### CdAg3 (P6_3/mmc): density as controlled by strain along [0001] under uniaxial stress

Using PBEsol in VASP 6.6.1, the strain along [0001] under uniaxial stress was adjusted from run to run to bring the density of CdAg3 (P6_3/mmc) to 10.48 g/cm³, within 0.01 g/cm³. The available settings are limited to -1.5, -0.75, 0, +0.75 and +1.5 %.

Starting at 0 %, the value obtained is 10.45 g/cm³. The value so far is too low. Since stretching a crystal usually lowers its density, the next run used −1.5 %, which gave 10.51 g/cm³.

The last two runs, joined by a straight line, point to about −0.75 %. Taking the nearest available setting, −0.75 %, gives 10.48 g/cm³. The value is accepted, being within the tolerance, and the search ends.

All of the runs described above are given in the following table, in the order in which they were made.

```json
[
  {"strain (%)": 0, "density (g/cm³)": 10.45},
  {"strain (%)": -1.5, "density (g/cm³)": 10.51},
  {"strain (%)": -0.75, "density (g/cm³)": 10.48}
]
```